## Finding a crystal with a wanted formation energy among crystals that contain boron

This search goes through 11 crystals that contain boron to find one with a formation energy of −1.091 eV/atom, within 0.050 eV/atom. The formation energy is calculated with r2SCAN in VASP 6.6.1, one candidate at a time.

Earlier calculations give the mean nearest-neighbour distance of each candidate, listed in the table below.

| candidate | structure | mean nearest-neighbour distance (Å) |
|---|---|---|
| Cr5SiB2 | I4/mcm | 2.1114 |
| AlBN2 | R3m | 1.6430 |
| B4SbP3 | Amm2 | 1.9909 |
| B2PN | P3m1 | 1.6969 |
| Sc3Al3GaB5N12 | P31m | 1.7002 |
| Y2Al3B3N8 | Pm | 1.7428 |
| InBSbAs | R3m | 2.2798 |
| RbZn2BCl2O3 | R32 | 1.9117 |
| Fe3NiB2 | Cmcm | 2.1368 |
| Mo2BC | R-3m | 2.1795 |
| In3B2As3P2 | R3m | 2.2811 |

Among crystals that contain boron, those with a larger mean nearest-neighbour distance have mostly shown a higher formation energy in earlier results. That rule guides the choice here.

We begin with Sc3Al3GaB5N12. Its calculated formation energy is −1.002 eV/atom.

The value lies above the target. A crystal with a smaller mean nearest-neighbour distance is therefore next: AlBN2, whose mean nearest-neighbour distance is 1.6430 Å. It gives −1.137 eV/atom.

This is the crystal we were looking for, so the search is finished.